We search 11 crystals of space group C2 for a band gap of 3.4 eV, within 0.1 eV, calculating one candidate after another with PBE in CP2K. We already have the formation energy for all candidates from earlier calculations. Here they are.

```
candidate     formation energy (eV/atom)
Ti6WMoC2N2                         -0.84
TaNbP2                             -1.03
ZrHf2Si2GeN8                       -1.12
LaTa2AlO8                          -2.95
In2Au3Pb                           -0.04
SiSn2PbO8                          -1.42
SiGeSn2O8                          -1.61
Sn2CO6                             -1.07
K6TaNbS16                          -0.81
Ti3Ge3S2O2                         -0.97
SiGeS2O2                           -1.22
```

Among crystals of space group C2, a higher formation energy has mostly gone with a smaller band gap in earlier results. That guides which candidate we try.

For SiGeS2O2, the first candidate, the band gap is 2.4 eV. The result falls short, so we pick SiGeSn2O8, whose formation energy is lower at -1.61 eV/atom. We get 2.5 eV. Below the target, so a lower formation energy is next: LaTa2AlO8 with -2.95 eV/atom. Result: 3.4 eV. That is close enough to 3.4 eV. This crystal is the answer, and the search took three runs.